Using VASP with PBE, we vary the biaxial strain in the (0001) plane for Si6GeC5 (P31m) until its minimum direct gap comes to 1.728 eV, within 0.030 eV. Runs are possible only at -2, -1, 0, +1 and +2 %, so the answer is limited to these settings.

The first run, at 0 %, gives 1.581 eV. The result falls short of the target. To find the direction, we run at -1 % and obtain 1.432 eV. A straight line through the last two runs reaches the target at about +1.0 %. The nearest available setting is +1 %, which gives 1.718 eV. This is within the tolerance, so the search stops here.

The table below lists all runs described above, in the order in which they were made.

| strain (%) | minimum direct gap (eV) |
|---|---|
| 0 | 1.581 |
| -1 | 1.432 |
| 1 | 1.718 |